Search over pressure for a set lattice parameter a of Na2S (antifluorite)

Question: at which pressure does the lattice parameter a of Na2S (antifluorite) reach 6.339 Å, within 0.020 Å? Calculations with PET-MAD-S 1.6 in UPET are used to find out. Runs can be done only at 0, 2, 4 and 8 GPa.

At 0 GPa the result is 6.509 Å. Pressure usually shortens the lattice parameters. With the value too high, that points to 2 GPa as the next setting. Result: 6.377 Å. Not yet at the target, though the trend is right. At 8 GPa the result is 6.117 Å. Since the target falls between 2 GPa and 8 GPa, the next run is at 4 GPa, between them: 6.272 Å. No setting meets the tolerance. The target of 6.339 Å lies between the results of 2 GPa and 4 GPa, which are neighbours, but neither is close enough. Closest is 2 GPa, at 6.377 Å. A straight line between the two results reaches the target at about 2.7 GPa.